## Biaxial strain in the (001) plane as a control on the net spin moment per atom of Fe5Ni2 (C2/m)

The question here concerns Fe5Ni2 (C2/m): for what biaxial strain in the (001) plane is its net spin moment per atom equal to 1.966 μB, within 0.007 μB? I address it with PBE, as implemented in GPAW 26.7.0. The available data are limited to the settings -2.4, -1.2, 0, +1.2 and +2.4 %.

At +2.4 %, the starting point, the result is 2.039 μB. I began at one end of the range of settings, and the result there was too high. All remaining candidates lie on the opposite side, so the second run uses +1.2 %. It gives 2.023 μB. From the last two runs, a linear estimate puts the target at roughly -3.1 %. At -2.4 %, the nearest available setting, the result is 1.899 μB. On a linear estimate from the last two runs, the target lies at about -0.5 %. The next run was therefore at 0 %, which is as close as the settings allow, and it gives 2.003 μB. The straight line through the previous two results meets the target near -0.9 %. I chose -1.2 % as the closest setting and obtained 1.969 μB. With this result inside the tolerance, no further runs are needed. The search took five runs.